**Screening crystals that contain sulfur for a chosen density**

Which of these 14 crystals that contain sulfur has a density of 4.341 g/cm³, within 0.090 g/cm³? We calculate the density one candidate at a time with PBEsol in SIESTA.

The mean atomic mass of each candidate is already known and listed here.

| candidate | structure | mean atomic mass (u) |
|---|---|---|
| Ti3FeS6 | R-3 | 39 |
| Cd4Se3S | Cm | 90 |
| AlGa2InS6 | R3 | 47 |
| SrTi2SnS6 | P4/mmm | 49 |
| MnZnCd2S4 | Cm | 59 |
| CdPb2SeS2 | P-3m1 | 112 |
| ZnPbS2 | P-4m2 | 84 |
| YAgTeS | R3m | 89 |
| TaCuS3 | Pnma | 68 |
| WS3 | P6/mmm | 70 |
| Ba2TiNbS6 | P-3m1 | 61 |
| MgZn4SeS4 | R3m | 49 |
| Mg2SeS | P4/mmm | 40 |
| ZnCoSO | P3m1 | 43 |

The choice follows a trend seen for crystals that contain sulfur. Earlier results show that a higher mean atomic mass mostly comes with a higher density.

The first calculation, for Ba2TiNbS6, gives a density of 4.548 g/cm³.

Too high. We move to a lower mean atomic mass and take MnZnCd2S4, with 59 u, which gives 4.371 g/cm³.

The search stops with this crystal, since it is the one we were looking for.